At which share of Si replaced by Ge does the lattice parameter a of SiO2 (P6_3/mmc) reach 5.23 Å, within 0.02 Å? I answer this with r2SCAN+D3(BJ) calculations in the unnamed plane-wave code. Runs are available at 0, 25, 50, 75 and 100 % and at no other setting.

My first run, at 25 %, gives 5.31 Å. This is too high, and one run does not tell me which way to go. So I make a second run at 50 %, which gives 5.41 Å. A straight line through the last two runs reaches the target at about 5 %. The nearest setting available is 0 %, and it gives 5.23 Å. Close enough: the search finishes here, after three runs in total.